The task is to find, among 12 crystals that contain indium, a crystal whose Young's modulus is 61.94 GPa. A deviation of 3.00 GPa is allowed. The calculations use MACE-MPA-0+D3(BJ) in MACE 0.3.16, one crystal after another. Earlier calculations give the mean nearest-neighbour distance of each candidate. They are listed below.

```
candidate       structure  mean nearest-neighbour distance (Å)
ScGaIn2As4           P3m1                                2.578
GaIn3Te2SeS          P3m1                                2.662
AlGaIn2Sb3As           Pm                                2.622
AlGa2In5Te3Se5         Pm                                2.621
ScGa2InO6              Cm                                1.950
GaInSb2              P3m1                                2.699
AlGaIn3As5            R3m                                2.529
Ga5InAs5P              Cm                                2.445
GaIn4Sb3As2            Cm                                2.638
InAlN2             Pmn2_1                                1.944
HfIn2SiO7              Cm                                1.839
AlGa3In2Sb5As          Cm                                2.620
```

To choose, we look at earlier results for crystals that contain indium. There, a lower Young's modulus mostly goes with a larger mean nearest-neighbour distance.

Start with HfIn2SiO7. Its Young's modulus is 109.02 GPa. The result lies above the target. So we turn to ScGa2InO6, which has a larger mean nearest-neighbour distance of 1.950 Å. Its value is 67.59 GPa. The value is above the target. The next candidate should have a larger mean nearest-neighbour distance. We take Ga5InAs5P, whose mean nearest-neighbour distance is 2.445 Å. The result is 85.34 GPa. The value for Ga5InAs5P went away from the target. The mean nearest-neighbour distance is clearly not the only factor. The search continues. We are too high. A crystal with a larger mean nearest-neighbour distance should help. AlGaIn2Sb3As has 2.622 Å and gives 55.67 GPa. The last two results define a straight line. On it, the target falls at a mean nearest-neighbour distance of about 2.585 Å. ScGaIn2As4 comes closest, with 2.578 Å, and gives 41.40 GPa. For ScGaIn2As4 the value moved the wrong way. The rule of thumb fails here. The mean nearest-neighbour distance alone does not decide the result. We continue. We are too low. A crystal with a smaller mean nearest-neighbour distance should help. AlGaIn3As5 has 2.529 Å and gives 61.35 GPa. This is the crystal sought. We found it after six runs.